### Finding the thickness of a film with (10-10) faces that gives CdSe (wurtzite) the wanted electron affinity

What we want is the thickness of a film with (10-10) faces at which CdSe (wurtzite) has an electron affinity of 4.299 eV, give or take 0.050 eV. To find it, we run WC calculations in SIESTA 5.4.2. The runs available to us cover 3.7, 7.5, 11.2 and 14.9 Å, and nothing in between.

Starting with 11.2 Å, the result is 4.449 eV. That's too high, and from one run we can't tell which way to move, so the next run is at 14.9 Å. It gives 4.583 eV. We stepped away from the target there. On the other side, at 3.7 Å, the result is 3.607 eV. With the target somewhere between 3.7 Å and 11.2 Å, we pick 7.5 Å between them, and the result is 4.271 eV. That is within the tolerance, so we stop.

Below is every run from the steps above, kept in the order they happened.

```
thickness (Å)  electron affinity (eV)
11.2                            4.449
14.9                            4.583
3.7                             3.607
7.5                             4.271
```